## Determination of the biaxial strain in its plane at which WMoS4 (single layer) attains a prescribed band gap

Runs at different values of the biaxial strain in its plane were performed with LDA in GPAW in order to bring the band gap of WMoS4 (single layer) to 1.066 eV, within 0.040 eV. Runs can be carried out at 0, +1, +2 and +4 % and at no other settings.

The first calculation, at 0 %, gives 1.855 eV. Since the value at the extreme setting used first was too high, the search was continued on the only remaining side, with +1 %. A value of 1.749 eV was obtained.

The change moved the result towards the target without reaching it, so the setting is advanced further to +4 %. This gives 1.055 eV. This result meets the target within the tolerance. The search was accordingly concluded, three runs having been made in all.